The question here is at which strain along [001] under uniaxial stress the transverse strain of NbW2Si6 (Fmmm) reaches -0.231 %, within 0.030 %, and we answer it with PBEsol calculations in VASP. The settings open to us are -2, -1, +1 and +2 %, and no runs are possible in between.

The first run, at -1 %, gives 0.138 %. Our current value is too high. Physics points the way here: a crystal that is stretched in one direction usually shrinks across it. Following that, we moved to +2 % and obtained -0.232 %. The result is within the tolerance, which completes the search after two runs. If we interpolate between the runs, the value would be exactly -0.231 % at roughly +1.99 %.